**Share of Zn replaced by Mg required for a target volume per atom in Zn3CdO4 (Amm2)**

The aim is the share of Zn replaced by Mg at which Zn3CdO4 (Amm2) has a volume per atom of 13.634 Å³, within 0.010 Å³. Runs with MACE-MPA-0+D3(BJ) in MACE 0.3.16 are used to find it. Runs are available only at 0, 33.3, 66.7 and 100 %.

The first run, at 33.3 %, gives 13.709 Å³. The value is above the target. To find the direction, a second run is made at 100 %, giving 13.540 Å³. A linear estimate from the last two results puts the target near 63 %. The closest setting is 66.7 %, which gives 13.640 Å³. The value is close enough to the target, so no further run is needed. The search took three runs.